This entry seeks the biaxial strain in the (001) plane at which Ge2Se3S (C2) has a band gap of 2.05 eV. A deviation of 0.01 eV is accepted. The runs use r2SCAN in GPAW. Only the settings -2.4, -1.2, 0, +1.2 and +2.4 % are available for runs.

At 0 % the result is 2.09 eV.

The target is lower. With one run only, the way to go is unclear. The next run is at +1.2 %. It gives 2.11 eV.

A straight line through the last two runs reaches the target at about −2.4 %. The nearest available setting is −2.4 %. It gives 2.03 eV.

A linear estimate from the last two runs puts the target near −1.5 %. The run is made at −1.2 %, the closest setting. The result is 2.05 eV.

This is close enough to the target. No further runs are needed.